## Tuning the density of WMoTe3Se (P3m1) through the biaxial strain in the (0001) plane

To find the biaxial strain in the (0001) plane at which WMoTe3Se (P3m1) attains a density of 8.159 g/cm³, within 0.020 g/cm³, we performed a series of rev-vdW-DF2 calculations with Quantum ESPRESSO. Since runs are possible only at -1.2, 0, +1.2 and +2.4 %, the answer is restricted to these values.

The first calculation, at -1.2 %, gives 8.610 g/cm³. It is known that stretching a crystal usually lowers its density. As the current result was too high, this pointed to 0 % as the next setting, and the run there gave 8.453 g/cm³.

Drawing a straight line through the last two points suggests that the target is reached at roughly +2.2 %. At the nearest available setting, +2.4 %, the calculation yields 8.159 g/cm³. This value lies within the tolerance, so the search was complete after three runs.